## Search over pressure for a target elastic constant C13 in Y (hcp)

At which pressure does Y (hcp) reach an elastic constant C13 of 34.94 GPa, to within 0.50 GPa? This is settled by PBEsol calculations run in VASP. Available settings for the runs: 0, 1, 2 and 4 GPa, and no others.

The search starts at 2 GPa, which gives 29.94 GPa. The value lies below the target. Since one run cannot tell which direction helps, a second is made at 0 GPa, with 24.18 GPa.

The target should fall at about 3.7 GPa, going by a straight line through the last two runs. 4 GPa is the nearest available choice and gives 34.76 GPa. Close enough to 34.94 GPa. Done after three runs.